We seek the strain along [11-20] under uniaxial stress at which MgCdS2 (P3m1) attains a band gap of 2.849 eV, within 0.007 eV, using HSE06@PBE calculations in GPAW. The calculations start from structures that had been relaxed with PBE. Calculations are, however, available only at 0, +1.5, +3 and +4.5 %, so the answer must be drawn from these settings alone.

The first run, at +4.5 %, gives 2.711 eV. At the extreme setting tried first, the value came out too low. This leaves only the settings on one side of it, and of these +1.5 % is the next to be tried, yielding 2.806 eV. On a linear estimate, the target should be met at approximately +0.1 %. The closest setting on offer is 0 %, and there the result is 2.851 eV. The target of 2.849 eV is thereby met to within the tolerance, and the search stops here.

The calculations just described are summarised, run by run and in the order performed, in the following table.

```
strain (%)  band gap (eV)
4.5                 2.711
1.5                 2.806
0                   2.851
```